For ZrHf2GeO8 (P2/m), find the biaxial strain in the (001) plane at which the volume per atom comes to 12.00 Å³ within 0.01 Å³. Each run is a calculation with MACE-MPA-0 in MACE 0.3.16. Runs can be done only at -1.5, -1, -0.5 and 0 %.

Run one is made at −1.5 % and gives 11.95 Å³. So far the result is too low, and stretching a crystal usually gives it more volume. This points to −0.5 % as the next setting. It gives 12.05 Å³.

Drawing a straight line through the last two results puts the target at about −1.00 %, so −1 % is run next and gives 12.00 Å³. The search therefore ends here, after three runs, with a result close enough to 12.00 Å³.